At which pressure does the Fermi velocity of Ti2PN (P4/mmm) come to 5.39 ×10⁵ m/s, within 0.02 ×10⁵ m/s? I settle this with PBE calculations in ABINIT. The protocol allows runs at 0, 3, 6, 9 and 12 GPa and at no other settings.

I start at 0 GPa. The result is 5.14 ×10⁵ m/s.

The first run, at the extreme end of the available settings, gave a result that was too low, so only the settings on one side of it remain. I continue with 3 GPa, which gives 5.23 ×10⁵ m/s.

I estimate the target at about 8.3 GPa with a straight line through the previous two runs. Running at 9 GPa, the nearest setting, I obtain 5.39 ×10⁵ m/s.

This is within the tolerance, so I stop here.